**A search of crystals that contain selenium for a prescribed band gap**

The question is which of 15 crystals that contain selenium has a band gap of 1.536 eV, within 0.080 eV. The band gap is calculated for one candidate at a time with HSE03 in VASP. Structural relaxation preceded the calculations and was carried out with PBE. Known values of the mean atomic mass for the candidates are as follows.

```
candidate,structure,mean atomic mass (u)
Sn2PbTe2Se,P-3m1,130
CaTi4Se8,R-3m,66
Pb4Te2SeS,P2/m,149
TaBiSe4,Cmmm,118
Mg3TeSeS,P3m1,52
Zn4Te2SeS,P3m1,78
Sn2TeSe,R-3m,111
CdSe,wurtzite,96
CdW6SnSe6,P-6,129
Hg2SeS,P3m1,128
Sn4SeS7,R3m,65
LaFeSe3,cubic perovskite,86
Hg2TeSe,P-4m2,152
Mg2Zn3Te4Se,R3m,83
ZnSe,zinc blende,72
```

In earlier results for crystals that contain selenium, the mean atomic mass and the band gap mostly move in opposite directions, a higher mean atomic mass corresponding to a smaller band gap. This trend directs the search. Starting with LaFeSe3, one obtains 0.000 eV. The result falls short of the target. The next candidate is therefore Mg3TeSeS, whose mean atomic mass is lower at 52 u. Its result is 2.057 eV. The last two results, connected by a straight line, point to a mean atomic mass of about 61 u. The next candidate is therefore Sn4SeS7, whose mean atomic mass of 65 u is closest. Its result is 1.553 eV. This crystal is therefore the one sought, and the search ends.